### The biaxial strain in the (0001) plane at which Cu3TeSe2 (P3m1) reaches a chosen density

Using PET-OMat-S in UPET 0.3.1, we calculate the density of Cu3TeSe2 (P3m1) at several values of the biaxial strain in the (0001) plane until it reaches 5.905 g/cm³, within 0.010 g/cm³. Here the available settings are 0, +1, +2 and +3 %, and results exist for no others.

The first run, at 0 %, gives 6.168 g/cm³. We know that stretching a crystal usually lowers its density. With the value so far too high, this tells us to continue with +2 %, and that run yields 5.991 g/cm³. On a straight line through the last two points, the target lies at about +3.0 %. The closest setting we can use is +3 %, and there the result is 5.902 g/cm³. With this result inside the tolerance, the search is finished.

The table below lists every run described above, in the order in which it was carried out.

| strain (%) | density (g/cm³) |
|---|---|
| 0 | 6.168 |
| 2 | 5.991 |
| 3 | 5.902 |